To determine at which biaxial strain in the (0001) plane the density of states near the Fermi level of ReMoTe2S2 (P3m1) comes to 0.460 states/eV per atom (within 0.010 states/eV per atom), we performed a series of r2SCAN calculations with GPAW. The crystal structures used in these calculations had previously been relaxed at the PBE+D3(BJ) level. Runs can be carried out only at -2, -1, 0, +1 and +2 %, with no intermediate settings.

At 0 %, the initial run returns 0.409 states/eV per atom. With the value below the target and only one point available, we added a run at +1 %, which yields 0.435 states/eV per atom. A straight line through the last two runs reaches the target at about +2.0 %. The nearest available setting is +2 %, which gives 0.483 states/eV per atom. The search ends without a setting inside the tolerance. The neighbouring settings +1 % and +2 % give results on either side of 0.460 states/eV per atom, and of these, +2 % is the closer, with 0.483 states/eV per atom. Linear interpolation between the two gives about +1.5 % for the target.